PBEsol calculations in FLEUR, one candidate at a time, are used to find which of 11 crystals that contain gallium has a band gap of 4.613 eV to within 0.200 eV. The calculations used structures previously relaxed with PBE. Known mean atomic mass of each candidate:

```
candidate         mean atomic mass (u)
Al3GaO6 (R-3)                       25
Ga2S3 (R-3)                         47
GaInAs2 (P3m1)                      84
AlGa3P4 (P-43m)                     45
LiGaF4 (R-3m)                       25
Ti2AlGa (P4/mmm)                    48
GaIn3N4 (P3m1)                      59
AlGaSbP (Pmm2)                      62
AlGaIn3Sb5 (Cm)                    105
NbGa3 (I4/mmm)                      76
Sc3GaN4 (R-3m)                      33
```

In earlier results for crystals that contain gallium, mean atomic mass and band gap mostly move in opposite directions: a higher mean atomic mass goes with a smaller band gap. The next candidate is chosen on that basis.

Run 1, Ti2AlGa: 0.000 eV. Below target. Next is Al3GaO6, with a lower mean atomic mass of 25 u: 4.538 eV. Result for Al3GaO6: 4.538 eV, which meets the target.